**Searching among molybdenum-doped crystals that contain carbon for a target substitution energy**

Which of the 11 molybdenum-doped crystals that contain carbon reaches a substitution energy of 2.268 eV, within 0.090 eV? The candidates are calculated in turn with PBE, using VASP. The distance to the site's neighbours of each candidate is known from earlier calculations and is listed in the following table.

<table>
<tr><th>candidate</th><th>crystal structure</th><th>defect</th><th>mean distance to neighbours (Å)</th></tr>
<tr><td>Zr2HfCN2</td><td>I4mm</td><td>Mo-doped, cell of 30 atoms</td><td>2.33</td></tr>
<tr><td>TiNbCN</td><td>R3m</td><td>Mo-doped, cell of 28 atoms</td><td>2.20</td></tr>
<tr><td>Ti2GeC</td><td>P6_3/mmc</td><td>Mo-doped, cell of 32 atoms</td><td>2.13</td></tr>
<tr><td>ZrTa2WC4</td><td>Cmmm</td><td>Mo-doped, cell of 32 atoms</td><td>2.22</td></tr>
<tr><td>HfNbW2C3</td><td>R3m</td><td>Mo-doped, cell of 28 atoms</td><td>2.16</td></tr>
<tr><td>Hf2Al4C5</td><td>R-3m</td><td>Mo-doped, cell of 33 atoms</td><td>2.31</td></tr>
<tr><td>Ti3WC4</td><td>R-3m</td><td>Mo-doped, cell of 32 atoms</td><td>2.17</td></tr>
<tr><td>Hf7TiC4N4</td><td>Pmm2</td><td>Mo-doped, cell of 32 atoms</td><td>2.28</td></tr>
<tr><td>ZrHfC2</td><td>R-3m</td><td>Mo-doped, cell of 28 atoms</td><td>2.26</td></tr>
<tr><td>HfTiC2</td><td>Pmmn</td><td>Mo-doped, cell of 32 atoms</td><td>2.21</td></tr>
<tr><td>ZrHf3C4</td><td>R-3m</td><td>Mo-doped, cell of 32 atoms</td><td>2.26</td></tr>
</table>

For molybdenum-doped crystals that contain carbon, earlier results indicate that a larger distance to the site's neighbours mostly goes with a higher substitution energy, and the choice of candidates is guided by this.

The first candidate is Mo-doped Zr2HfCN2, and its substitution energy comes out as 2.894 eV. This is too high, so a crystal with a smaller distance to the site's neighbours is chosen next: Mo-doped Hf2Al4C5, with a distance to the site's neighbours of 2.31 Å. It gives 2.293 eV. With this value the target of 2.268 eV is met within the tolerance, and this crystal is taken as the one sought.